Finding the biaxial strain in the (010) plane at which InTlTeSe (Ima2) reaches a target band gap

The question addressed here is which biaxial strain in the (010) plane brings the band gap of InTlTeSe (Ima2) to 0.45 eV, to within 0.01 eV, and it is answered by a series of PBEsol calculations with VASP. The setup permits computations at -2, -1, 0, +1 and +2 %, and no further settings are included in the series.

At −2 %, the starting point of the search, the result is 0.24 eV. The extreme setting used in the first run produced a value that was too low, which leaves only one side of the range open. The run with −1 % follows and gives 0.27 eV.

The last step went in the right direction but not far enough, so we continue further to 0 %, which gives 0.32 eV. From a straight line through the last two points, the target should lie at about +2.6 %. The closest setting that can be used is +2 %, which yields 0.44 eV. With this value inside the tolerance, the search is complete after four runs.